There are 10 point defects in crystals that contain tellurium to choose from. The aim is a maximum gap near the Fermi level of 0.25 eV, within 0.04 eV. Candidates are calculated one after the other with LDA in the unnamed code.

Earlier calculations give the distance to the site's neighbours of each candidate. The table lists them.

\begin{tabular}{lrrr}
\hline
candidate & crystal structure & defect & mean distance to neighbours (Å) \\
\hline
Be2Cd2HgTe5 & R3m & As-doped, cell of 30 atoms & 2.517 \\
Mg2ZnCd2HgTe6 & C2 & In-doped, cell of 36 atoms & 2.817 \\
Al2GaInTeSe3 & – & Sn-doped, sheet, cell of 32 atoms & 2.677 \\
Zn3BeCd4Te8 & Pm & Ga-doped, cell of 32 atoms & 2.727 \\
BiSbTeSe2 & – & Pb-doped, sheet, cell of 35 atoms & 3.060 \\
GaTeCl & – & Si-doped, sheet, cell of 36 atoms & 2.099 \\
Mg5CdTe6 & C2 & Sb-doped, cell of 36 atoms & 3.013 \\
PbTe & rock salt & Sb-doped, cell of 32 atoms & 3.112 \\
TaAu3Te2S2 & Cmm2 & Nb-doped, −0.8\% biaxial strain in the (010) plane, cell of 32 atoms & 2.327 \\
GeSnSb4Te8 & – & 12.5\% Pb, sheet & 3.133 \\
\hline
\end{tabular}

Among point defects in crystals that contain tellurium, a larger distance to the site's neighbours mostly goes with a smaller maximum gap near the Fermi level. Earlier results show this. We use it to choose the next candidate. The first crystal tried is Sb-doped Mg5CdTe6. The result is 0.36 eV. This result is too high. A crystal with a larger distance to the site's neighbours is tried next. That is Sb-doped PbTe, with a distance to the site's neighbours of 3.112 Å. It gives 0.37 eV. Sb-doped PbTe did not bring the value closer to the target. The rule of thumb fails in this case. So the distance to the site's neighbours does not settle everything. We go on with the search. Since the result is too high, the next candidate has a larger distance to the site's neighbours. It is GeSnSb4Te8 with 12.5% Pb, whose distance to the site's neighbours is 3.133 Å. The calculation gives 0.23 eV. The result lies within the tolerance. So this is the crystal sought.